### Searching crystals of space group C2/m for one with a wanted maximum zone-centre phonon frequency without LO shift

I looked for a crystal with a maximum zone-centre phonon frequency without LO shift of 316.37 cm⁻¹, within 4.00 cm⁻¹, among 13 crystals of space group C2/m, working through them one at a time with EAM in LAMMPS.

The table below lists the mean atomic mass of each candidate, which was already known.

| candidate | mean atomic mass (u) |
|---|---|
| CoNi2Pd | 70.7 |
| CuAu7 | 180.3 |
| CoW7 | 168.2 |
| Co3Cu | 60.1 |
| Al2CuAg2 | 66.7 |
| CoNi2Cu | 60.0 |
| Cu3Au2 | 116.9 |
| Fe3Co2Pd5 | 81.8 |
| Cu5Pt | 85.5 |
| TaW6 | 183.4 |
| Fe7Ni | 56.2 |
| NiCu4 | 62.6 |
| FeNi7 | 58.3 |

Among crystals of space group C2/m, a higher mean atomic mass has mostly gone with a lower maximum zone-centre phonon frequency without LO shift in earlier results, which helped decide which candidate to try. For CuAu7, the first one I calculated, the result was 154.69 cm⁻¹. Since the result was below the target, I moved to Fe7Ni, with a lower mean atomic mass of 56.2 u, and got 373.51 cm⁻¹. On a straight line through the previous two points the target falls at a mean atomic mass of about 88.6 u. Taking the nearest candidate left, Cu5Pt (85.5 u), gave 279.50 cm⁻¹. A straight line through the last two results puts the target at a mean atomic mass of about 74.0 u. Of the crystals left, CoNi2Pd comes nearest, at 70.7 u, and it gave 284.17 cm⁻¹. This was too low, which called for a lower mean atomic mass. I chose FeNi7 at 58.3 u, and the result was 318.23 cm⁻¹. This time the result was 318.23 cm⁻¹ for FeNi7, close enough to 316.37 cm⁻¹, and five runs had been enough.